The question addressed here is at which biaxial strain in the (110) plane the volume per atom of TiNbCo4 (F-43m) comes to 12.6 Å³, allowing a deviation of 0.1 Å³. Calculations with PET-MAD-S 1.6, run in UPET, are used to answer it. Calculations in this data set can be run only at -3, -1.5, 0, +1.5 and +3 %, and no intermediate settings are available.

The initial run is made at 0 % and gives 12.1 Å³.

The value so far was too low, and since stretching a crystal usually gives it more volume, the search moved to +1.5 %, which gave 12.3 Å³.

A straight line through the last two runs reaches the target at about +3.7 %. The nearest available setting is +3 %, and the run there gives 12.6 Å³.

This meets the target of 12.6 Å³ within the tolerance, and the search stopped after three runs in total.